## Tuning Ge3Sn (P-4m2) to a wanted density by varying the biaxial strain in the (100) plane

We want the biaxial strain in the (100) plane at which Ge3Sn (P-4m2) has a density of 5.05 g/cm³, give or take 0.01 g/cm³. The runs below use PBE in Quantum ESPRESSO 7.5. For this one, runs can be done at -2, -1, 0, +1 and +2 % and nowhere in between.

A first calculation at 0 % comes out at 5.20 g/cm³. At this point the result is too high. The physics helps here: stretching a crystal usually lowers its density. So +1 % is the sensible next step, and it returns 5.13 g/cm³.

From the last two results, a straight line hits the target at roughly +2.1 %. The nearest setting, +2 %, gives 5.05 g/cm³. That meets the target within the tolerance, and the search ends here.

For reference, here are all the runs described above, in the order they were made:

```
strain (%)  density (g/cm³)
0                      5.20
1                      5.13
2                      5.05
```